A volume per atom of 11.85 Å³, with a tolerance of 0.90 Å³, is to be found among 10 crystals with the cubic perovskite structure. Each candidate is calculated separately with PET-MAD-S 1.6 in UPET 0.3.1.

Already known for each candidate is the mean atomic mass, as listed here:

| candidate | mean atomic mass (u) |
|---|---|
| NaMoS3 | 43.02 |
| CsPbBr3 | 115.96 |
| BaPbO3 | 78.51 |
| BaWO3 | 73.83 |
| NaMoO3 | 33.39 |
| CsHgBr3 | 114.64 |
| TlHgCl3 | 102.26 |
| NaMoSe3 | 71.17 |
| CaSnO3 | 41.36 |
| CsScCl3 | 56.84 |

Since earlier results for crystals with the cubic perovskite structure show that a larger volume per atom is mostly found together with a higher mean atomic mass, the candidates were chosen accordingly.

CsHgBr3 was calculated first and gives 35.01 Å³. The value is too high. A candidate with a lower mean atomic mass, NaMoS3 at 43.02 u, was calculated next and yields 21.33 Å³. Too high a value is obtained, so the search moves to a lower mean atomic mass. NaMoO3, at 33.39 u, gives 11.54 Å³. The result lies within tolerance, so this is the crystal being searched for.